## Selecting from crystals that contain gallium by band gap

We searched 11 crystals that contain gallium for a band gap of 0.31 eV within 0.04 eV, calculating one candidate at a time with PBE+rVV10L in VASP. Structures were relaxed beforehand with PBE+D3(BJ). The known mean atomic mass of each candidate:

| candidate | mean atomic mass (u) |
|---|---|
| GaS (P6_3/mmc) | 50.9 |
| AlGa3In4Se4S4 (Pm) | 71.2 |
| GaIn2Te4 (P3m1) | 115.7 |
| Ga2TeSe (P3m1) | 86.5 |
| Ga2PN (P-6m2) | 46.1 |
| GaInS2 (P-6m2) | 62.2 |
| Ga2TeSe (P-6m2) | 86.5 |
| GaInSeS (Pm) | 73.9 |
| Ga3InSe4 (P3m1) | 80.0 |
| GaTlS2 (P-6m2) | 84.6 |
| AlGaIn2Se2S2 (Pm) | 68.6 |

The choice is guided by earlier results for crystals that contain gallium: where the mean atomic mass is higher, the band gap is mostly smaller.

The first candidate is GaIn2Te4, with a band gap of 0.00 eV. Below the target, hence Ga2TeSe (P3m1) next, whose mean atomic mass of 86.5 u is lower. Result: 0.17 eV. A straight line through the last two results puts the target at a mean atomic mass of about 62.5 u. Closest among those left is GaInS2 (62.2 u), which gives 1.00 eV. A linear estimate from the last two results points to a mean atomic mass near 82.4 u, so we take GaTlS2 (84.6 u), the nearest remaining, and get 0.31 eV. That is within tolerance. This crystal is the one looked for, and the search ends.